We search 11 crystals of space group I4/mcm for a density of 10.7 g/cm³, within 0.3 g/cm³, and calculate the density for one candidate at a time with PBEsol in the unnamed plane-wave code.

For every candidate, the mean atomic mass is already known. The table shows these values.

| candidate | mean atomic mass (u) |
|---|---|
| Na2In | 53.6 |
| CaRuO3 | 37.8 |
| KAlTe2 | 80.3 |
| In2Co | 96.2 |
| Au2Sn | 170.9 |
| CuSi2 | 39.9 |
| In2Rh | 110.8 |
| TaSn2 | 139.5 |
| MgSb2 | 89.3 |
| CuSn2 | 100.3 |
| In2Ir | 140.6 |

Earlier results for crystals of space group I4/mcm show that those with a higher mean atomic mass mostly have a higher density. I use this to guide the choice.

For the first candidate, Au2Sn, we obtain 13.6 g/cm³. To bring the result down, we look for a crystal with a lower mean atomic mass. In2Ir, at 140.6 u, gives 11.9 g/cm³. A linear estimate from the last two results points to a mean atomic mass of about 119.2 u. In2Rh comes closest among those left, with 110.8 u, and gives 9.4 g/cm³. We fit a straight line to the last two results and obtain a mean atomic mass of about 126.3 u for the target. The closest remaining candidate, TaSn2 with 139.5 u, gives 10.6 g/cm³. That is close enough to 10.7 g/cm³, and the search ends with this crystal.